It is to be determined at which biaxial strain in its plane the mean nearest-neighbour distance of Ti2Se3S (single layer) reaches 2.5158 Å, within 0.0020 Å. This is answered by calculations with PBE in Quantum ESPRESSO. Calculations can be performed only at 0, +1.5, +3 and +4.5 %.

A first calculation at +3 % yields 2.5202 Å. Because stretching a crystal usually moves its atoms apart and the current value is too high, 0 % is chosen for the next run. It yields 2.5014 Å.

With the target between the values found at 0 % and +3 %, the search continues at +1.5 %, where the result is 2.5108 Å. The search is closed without a setting that meets the tolerance. For +1.5 % and +3 %, neighbouring settings, the results enclose the target of 2.5158 Å, but both miss it by more than allowed. +3 % gives the closer result, 2.5202 Å. From a linear fit through the two results, about +2.3 % is estimated for the target.